For Si3Sn (P3m1), we ask which biaxial strain in the (0001) plane gives a volume per atom of 23.809 Å³, with a tolerance of 0.060 Å³, and answer it with PET-OMAD-S runs in UPET. Runs can be performed at -1.6, -0.8, 0, +0.8 and +1.6 %, but not at any intermediate setting.

At 0 %, the first result is 23.247 Å³.

The value we have is too low, and stretching a crystal usually gives it more volume. This places the next run at +0.8 %, which returns 23.523 Å³.

Fitting a straight line to the last two runs gives about +1.63 %. Running at +1.6 %, the nearest setting, yields 23.806 Å³.

This lies within the tolerance, which completes the search.